## The pressure needed for a given band gap of ZnO (P4_2/mnm)

The question here is at which pressure the band gap of ZnO (P4_2/mnm) reaches 0.932 eV, within 0.004 eV. Calculations with PBE in Quantum ESPRESSO 7.5 answer it. The crystal structures themselves had been relaxed beforehand with a different method, PBEsol. Keep in mind that we can only run the calculations at 0, 1.5, 3, 4.5 and 6 GPa, so the answer has to be one of those settings.

At 0 GPa, the starting point, the result is 0.900 eV.

Starting at an extreme setting has a useful consequence here: the value was too low, so every remaining candidate lies on the same side. The next run used 1.5 GPa and returned 0.923 eV.

The value moved toward the target, though not far enough. Going further, to 4.5 GPa, gives 0.969 eV.

With the target somewhere between 1.5 GPa and 4.5 GPa, the obvious next setting is 3 GPa. The result is 0.945 eV.

The search ends without a match. The target of 0.932 eV falls between the results for the neighbouring settings 1.5 GPa and 3 GPa, and both miss it by more than the tolerance. 1.5 GPa comes closest, with 0.923 eV. Interpolating linearly, the target would be reached at roughly 2.1 GPa.

Below are all the runs described above, listed in the order I made them.

| pressure (GPa) | band gap (eV) |
|---|---|
| 0 | 0.900 |
| 1.5 | 0.923 |
| 4.5 | 0.969 |
| 3 | 0.945 |